Among 10 crystals that contain thallium, I looked for one with a formation energy of 0.5218 eV/atom within 0.0300 eV/atom, calculating the formation energy with PET-OMat-S in UPET for one candidate at a time.

The following table gives the previously calculated volume per atom for each candidate.

| candidate | volume per atom (Å³) |
|---|---|
| TlMo6S8 (R-3) | 19.7 |
| AlGa2TlP4 (Pm) | 22.5 |
| Tl2Pt10AsP (Pmmm) | 16.8 |
| InTlS2 (P6_3/mmc) | 24.8 |
| TlBiSe2 (R-3m) | 30.7 |
| Al2GaTlBAs5 (R3m) | 23.1 |
| Y3ZnTlP4 (P-43m) | 30.4 |
| TlIr2Si2 (P-3m1) | 17.4 |
| TlH3 (ReO3 type) | 15.2 |
| Tl2BiSbS4 (C2/m) | 27.0 |

For crystals that contain thallium, previous results indicate that the formation energy is mostly lower when the volume per atom is larger. This guided my selection.

The first candidate was Al2GaTlBAs5, for which I obtained a formation energy of -0.0556 eV/atom.

This is too low, so I turned to a crystal with a smaller volume per atom: TlH3, whose volume per atom is 15.2 Å³. It gave 0.5358 eV/atom.

This agrees with 0.5218 eV/atom within the tolerance, so no further candidates needed to be examined.